This workflow looks for the biaxial strain in the (001) plane that brings the Fermi velocity of IrRu (P4/mmm) to 6.773 ×10⁵ m/s, allowing a deviation of 0.020 ×10⁵ m/s, and answers the question with PBEsol calculations in VASP 6.6.1. The available settings are 0, +0.75, +1.5 and +2.25 %, and runs at any other setting are not possible.

The initial run is made at 0 % and returns 6.964 ×10⁵ m/s. With the starting setting at the edge of what is available and its result above the target, the search can only proceed in one direction. It moves to +1.5 %, where the calculation returns 6.759 ×10⁵ m/s. This result lies within the tolerance around the target of 6.773 ×10⁵ m/s, so the search stops here after two runs. If the results are interpolated, exactly 6.773 ×10⁵ m/s corresponds to a setting of about +1.398 %.